Crystals of four elements screened for a target longitudinal speed of sound

The task is to find, among 10 crystals of four elements, a crystal with a longitudinal speed of sound of 6.3 km/s, within 0.2 km/s. Candidates are calculated one after another with PBEsol in the unnamed plane-wave code. The volume per atom of each candidate is known from earlier calculations and is listed in the following table.

| candidate | structure | volume per atom (Å³) |
|---|---|---|
| Al2InBiAs2 | P3m1 | 27.23 |
| NiCuPd4Sn2 | Pmmm | 14.83 |
| AlGa3Sb3P | Pmm2 | 26.33 |
| CaHgSO | P6_3mc | 19.40 |
| KBaV2O6 | Fm-3m | 11.30 |
| Zr3HfAl2C2 | P3m1 | 16.82 |
| Zr2Mo2SiC3 | P6_3mc | 12.60 |
| WMoSiC | Pmm2 | 12.69 |
| Ca3Ag3As2P | P-6 | 20.10 |
| Li2HgSiSe4 | Aem2 | 23.91 |

Since earlier results for crystals of four elements show that a larger volume per atom mostly comes with a lower longitudinal speed of sound, the candidates are chosen with this in mind. The first candidate is Li2HgSiSe4, and its longitudinal speed of sound comes out as 3.3 km/s. Since the value lies below the target, WMoSiC follows, with its smaller volume per atom of 12.69 Å³. It yields 6.3 km/s. Since this is within the tolerance, this crystal is the one that was looked for.